### Finding the thickness of a hydrogen-capped film with (110) faces that gives GeSn (zinc blende) the wanted ionisation energy

We want to find the thickness of a hydrogen-capped film with (110) faces at which GeSn (zinc blende) has an ionisation energy of 4.47 eV, within 0.02 eV. The runs are done with PBEsol in GPAW with local orbitals. Keep in mind that calculations are available only at 4.3, 6.5, 8.7 and 10.8 Å, so the answer has to be one of these settings.

At 10.8 Å, the first calculation yields 4.28 eV.

A value that is too low at an extreme setting leaves only one direction open. Accordingly, 6.5 Å was examined next, and it gave 4.48 eV. The result lies within the tolerance, and we are done.